Search over pressure for a chosen lattice parameter b of Cs2NbCuSe4 (Fddd)

The target is a lattice parameter b of 14.217 Å for Cs2NbCuSe4 (Fddd), with a tolerance of 0.030 Å. The setting varied is the pressure. Each run uses PET-OMAD-S in UPET 0.3.1. Calculations are available only at 0, 0.5, 1 and 1.5 GPa.

Run 1 is at 1 GPa and gives 14.030 Å. A result that is too low calls for a change of setting. The change is chosen because pressure usually shortens the lattice parameters. 0.5 GPa is taken next. It yields 14.212 Å. This is within the tolerance. The search ends here.